The goal is a volume per atom of 35.283 Å³ for RbPbCl3 (cubic perovskite), within 0.100 Å³. We change the pressure and calculate the volume per atom with r2SCAN, using VASP. Only the settings 0, 0.5, 1 and 2 GPa can be used for the runs.

First we calculate at 2 GPa. This gives 33.620 Å³.

The value so far is too low. Since pressure lowers the volume per atom, we move to 0.5 GPa. It gives 35.338 Å³.

We are close enough to 35.283 Å³ now, so we stop. In total we made two runs.

Between the runs, interpolation gives exactly 35.283 Å³ at about 0.548 GPa.